## Selecting a crystal by minimum direct gap from crystals of space group I-4m2

Candidates come from a set of 10 crystals of space group I-4m2, and LDA calculations in VASP 6.6.1 give the minimum direct gap of each in turn until one reaches 0.893 eV, within 0.100 eV.

Earlier calculations give the formation energy of each candidate, as listed below.

| candidate | formation energy (eV/atom) |
|---|---|
| TaNbAl2O8 | -3.21 |
| TaNbIn2O8 | -2.37 |
| TaNbB2O8 | -3.10 |
| GaB2PN2 | -0.53 |
| LuTaO4 | -3.64 |
| TaNbGa2O8 | -2.69 |
| YTaO4 | -3.57 |
| Zn4CdTe5 | -0.38 |
| LuScAs2O8 | -2.65 |
| TiSnO4 | -2.67 |

Earlier results for crystals of space group I-4m2 show that those with a higher formation energy mostly have a smaller minimum direct gap. This guides the choice of the next candidate.

The first candidate is TiSnO4, with a minimum direct gap of 2.733 eV. Since the value is too high, the next choice is GaB2PN2, with a higher formation energy of -0.53 eV/atom. The calculation returns 0.883 eV. With this result, the crystal matches the target, and the search finishes.